## Searching among films with (110) faces that contain ruthenium for a chosen work function

This search asks which of 13 films with (110) faces that contain ruthenium reaches a work function of 4.652 eV, with a tolerance of 0.030 eV. The calculations use r2SCAN in the unnamed plane-wave code and treat the candidates one by one.

Earlier calculations have already provided the mean nearest-neighbour distance for every candidate, as shown in the table below.

\begin{tabular}{lrrr}
\hline
candidate & crystal structure & film & mean nearest-neighbour distance (Å) \\
\hline
Ni2Ir7Ru5Si14(110) & – & 15 Å, Ni at the surface & 2.4432 \\
Al5Ni2PtRu2(110) & P4/mmm & 8.5 Å & 2.4823 \\
Ta5RuW4(110) & – & 9 Å, Ru at the surface & 2.7080 \\
RuO2(110) & Pa-3 & 6.8 Å & 1.8888 \\
Al2CoRu(110) & Heusler & 10.4 Å & 2.4951 \\
Ta10CuRuW8(110) & – & 9 Å, Cu at the surface & 2.7045 \\
TiNbCoRu(110) & – & 9 Å, Co at the surface & 2.5478 \\
Ru2Mo(110) & C2/m & 7.8 Å & 2.5080 \\
Al3NiRu(110) & I4mm & 4.3 Å & 2.4487 \\
ZrRu(110) & CsCl type & 9.1 Å & 2.7407 \\
Al2RhRu(110) & P4/mmm & 6.3 Å & 2.5479 \\
Ti5Ru4W(110) & P4/mmm & 8.6 Å & 2.5925 \\
IrRuSi2(110) & P4/mmm & 14.8 Å & 2.4629 \\
\hline
\end{tabular}

We can let earlier results guide the search. Among films with (110) faces that contain ruthenium, those with a larger mean nearest-neighbour distance have mostly shown a smaller work function.

Our first choice is Al2RhRu(110). Its work function turns out to be 4.741 eV. This is too high, so we next try a crystal with a larger mean nearest-neighbour distance: Ti5Ru4W(110), whose mean nearest-neighbour distance is 2.5925 Å. It gives 4.634 eV. With this result we have found the crystal we were after, and no further calculations are needed. In total, the search for 4.652 eV took two runs.